Using VASP with PBE+D3(BJ), we change the biaxial strain in the (0001) plane for ZrW3Se4S4 (P-6m2) until its mean nearest-neighbour distance lies within 0.0010 Å of 2.5024 Å. Calculations are limited to the settings -2.4, -1.2, 0, +1.2 and +2.4 %.

The first run, at 0 %, gives 2.5116 Å. So far the result is too high, and stretching a crystal usually moves its atoms apart. The search therefore moves to -2.4 % and obtains 2.5020 Å. That meets the target 2.5024 Å within the tolerance. Search complete after two runs.